This page tracks a search: what biaxial strain in the (100) plane brings the volume per atom of BaPd2SeC (P4mm) to 19.225 Å³, to within 0.030 Å³? The calculations use PBEsol in GPAW. We pick the answer from -1, 0, +1 and +2 %, because those are the only settings we can run.

Starting at 0 %, we obtain 18.828 Å³.

With the value too low, we turn to +2 %, because stretching a crystal usually gives it more volume. This run gives 19.235 Å³.

This meets the target of 19.225 Å³ within the tolerance, which ends the search after two runs.

Interpolating between the runs, exactly 19.225 Å³ lies at about +1.95 %.